Worked solution: matching the mean nearest-neighbour distance of Al2Pt (antifluorite) by choice of biaxial strain in the (001) plane

Question: for which biaxial strain in the (001) plane is the mean nearest-neighbour distance of Al2Pt (antifluorite) equal to 2.560 Å, within 0.001 Å? I settle it with calculations at the PET-OMAD-S level in UPET. The settings available to me are -2, -1, 0, +1 and +2 %, and nothing in between.

I start at 0 %, which gives 2.553 Å. The result is too low. I know that stretching a crystal usually moves its atoms apart, so the next setting is +2 %. It gives 2.568 Å. I draw a straight line through the last two results. It meets the target near +0.9 %, so I run at +1 %, the closest setting, and get 2.560 Å. This satisfies the tolerance, so no further run is needed.

Here is the full list of runs, kept in the order I ran them.

| strain (%) | mean nearest-neighbour distance (Å) |
|---|---|
| 0 | 2.553 |
| 2 | 2.568 |
| 1 | 2.560 |